# Finding the strain along [100] under uniaxial stress at which CoPdSi2 (P2_1) reaches a target volume per atom

Target: a volume per atom of 11.952 Å³ for CoPdSi2 (P2_1), within 0.007 Å³. Setting to vary: strain along [100] under uniaxial stress. Each value is calculated with LDA in SIESTA. The setting is limited to a fixed set. It can take -2.4, -1.2, 0, +1.2 and +2.4 %, and nothing in between.

At 0 %, the first run gives 11.920 Å³. We try +1.2 % next, because the value is too low and stretching a crystal usually gives it more volume. The run gives 11.955 Å³. Result: +1.2 %, with 11.955 Å³. That meets the target. Runs used: two runs. Interpolated between runs: 11.952 Å³ at about +1.10 %.